Finding a wanted density among crystals of space group P3m1 that contain carbon

The aim is to find which of 12 crystals of space group P3m1 that contain carbon has a density of 4.5 g/cm³, within 0.1 g/cm³. The density is calculated with PET-MAD-S 1.6+D3(BJ) in UPET, one candidate at a time.

The mean atomic mass of each candidate is already known and is listed in the table below.

| candidate | mean atomic mass (u) |
|---|---|
| Si4GeC5 | 25 |
| HfSiC2 | 58 |
| SiSnC2 | 43 |
| Si3GeC4 | 26 |
| Si3SnC4 | 31 |
| GePbC2 | 76 |
| In2CS | 68 |
| BaCd2SeC | 91 |
| SiPbC2 | 65 |
| Si3PbC4 | 42 |
| GeC | 42 |
| SiC | 20 |

Among crystals of space group P3m1 that contain carbon, a higher mean atomic mass has mostly gone with a higher density in earlier results, and the search makes use of this.

1. The search begins with HfSiC2, and the calculation gives 7.4 g/cm³.
2. This is too high, so the next candidate should have a lower mean atomic mass: SiC, with 20 u. It gives 3.2 g/cm³.
3. A linear estimate from the last two results suggests a mean atomic mass of roughly 32 u. The closest remaining candidate is Si3SnC4 (31 u), which yields 4.5 g/cm³.

This crystal meets the target of 4.5 g/cm³ within the tolerance, and the search ends after three runs.